Screening crystals of three elements by effective hole mass

Among 13 crystals of three elements, which has an effective hole mass of 4.19 mₑ? We accept a deviation of 0.07 mₑ. The effective hole mass comes from PBEsol calculations in SIESTA, one candidate at a time. The geometries come from an earlier relaxation with HSE06. The band gap of every candidate is known from earlier calculations. The table lists them.

| candidate | structure | band gap (eV) |
|---|---|---|
| CuBSe2 | I-42d | 1.673 |
| Li3VTe4 | P-43m | 0.873 |
| Si2N2O | Cmc2_1 | 5.149 |
| NbBiO4 | I4_1/a | 2.872 |
| VAg3Te4 | P-43m | 0.333 |
| Ba4SO3 | Cmce | 2.012 |
| ScNbO4 | I4_1/a | 3.359 |
| MgZnSe2 | I-42d | 1.996 |
| Ag2WO4 | spinel | 1.586 |
| SrSiO3 | cubic perovskite | 2.856 |
| YVO4 | I4_1/amd | 2.959 |
| HfCu2Se3 | C2/m | 0.648 |
| CsPbBr3 | cubic perovskite | 1.618 |

Among crystals of three elements, those with a larger band gap mostly have a larger effective hole mass, according to earlier results. The search follows this. The first candidate is Ag2WO4. Its effective hole mass comes out as 2.23 mₑ. The result falls short of the target, so a larger band gap is needed. YVO4 has 2.959 eV and gives 4.15 mₑ. That matches the target of 4.19 mₑ. The search ends here.